Using UPET with PET-OMAD-S+D3(BJ), we search for the share of As replaced by N that gives BAs (zinc blende) a density of 4.41 g/cm³, accepting any result within 0.09 g/cm³ of this value. Runs are available at 0, 25, 50, 75 and 100 % and at no other setting.

The first run, at 50 %, gives 4.92 g/cm³. The first value is above the target, and to learn which direction to take, we perform a second run at 100 %, where the result is 3.56 g/cm³. Fitting a straight line to the last two results suggests a setting of about 69 %. The run at 75 %, which is closest to this estimate, gives 4.38 g/cm³. After three runs, the setting 75 % gives 4.38 g/cm³ and so meets the target of 4.41 g/cm³.